Biaxial strain in the (0001) plane needed to reach a target volume per atom in MoSe2 (R3m)

For MoSe2 (R3m), the question is which biaxial strain in the (0001) plane gives a volume per atom of 19.83 Å³, within 0.05 Å³. Calculations with PBE+D3(BJ), run in VASP, are used to answer it. The data set covers the settings -1, 0, +1 and +2 % and no others.

Run one is made at −1 %. It gives 19.42 Å³.

The value so far is too low. Since stretching a crystal usually gives it more volume, the next setting to try is 0 %, which gives 19.70 Å³.

The value came closer to the target but did not reach it, so the next run is at +1 %, further along. The result is 19.97 Å³.

The target of 19.83 Å³ lies between the results for 0 % and +1 %, which are neighbouring settings, but neither result is within the tolerance. The closer of the two is 0 %, at 19.70 Å³. A straight line between the two results reaches the target at about +0.5 %.